Finding the share of P replaced by As that gives Al3GaB2P6 (Cm) a target effective hole mass

Which share of P replaced by As brings the effective hole mass of Al3GaB2P6 (Cm) to 0.26 mₑ, within 0.01 mₑ? Calculations with r2SCAN+rVV10 in VASP 6.6.1 can answer this. The geometries used here come from an earlier relaxation with PBE. Please keep in mind that only 16.7, 66.7, 83.3 and 100 % can be computed. Intermediate settings are not accessible.

At 16.7 %, the calculation gives 0.33 mₑ. Since the starting point was an extreme setting and the result was too high, the search can only move in one direction. The next candidate is 83.3 %, and it yields 0.26 mₑ. This meets the target within the tolerance. The search is complete after two runs.